Using UPET 0.3.1 with PET-OMAD-S, we searched for the strain along [100] under uniaxial stress that brought the volume per atom of V2CoSe4 (C2/m) to 15.905 Å³, within a tolerance of 0.010 Å³. Only the settings -1, 0, +1 and +2 % were available for the calculations.

The search began at 0 %, which gave 15.983 Å³.

The value obtained so far was too high. Since stretching a crystal usually gives it more volume, the search moved to −1 %, which gave 15.903 Å³.

The target of 15.905 Å³ was thus met within the tolerance, and no further runs were made.